Question: which of these 13 crystals of two elements reaches a formation energy of -1.7586 eV/atom, within 0.1000 eV/atom? We answer it with PBEsol in ABINIT, one candidate per run. Earlier calculations provide one more number per candidate, the mean nearest-neighbour distance. See the table.

```
candidate,structure,mean nearest-neighbour distance (Å)
HfH2,I4/mmm,2.0305
AuPt,Fd-3m,2.8296
Nb3Al5,P4/mmm,2.7818
Nb3W5,Im-3m,2.7655
TiAl,P4/nmm,2.8091
LuS,rock salt,2.6683
CdSe,rock salt,2.8144
TiO2,P4_2/nmc,1.8851
W3Mo,Fm-3m,2.7273
Al2O3,R-3c,1.8661
CoCu,CsCl type,2.4192
ScN,NiAs type,2.2598
ZrW2,cubic Laves,2.8342
```

Which candidate comes next? For crystals of two elements, earlier results help. A larger mean nearest-neighbour distance there mostly means a higher formation energy.

The first candidate is TiO2. The calculation gives -3.0386 eV/atom.

The result is too low. Next comes a crystal with a larger mean nearest-neighbour distance. We take ScN (2.2598 Å) and get -1.7692 eV/atom.

So this crystal is the one we wanted. We stop.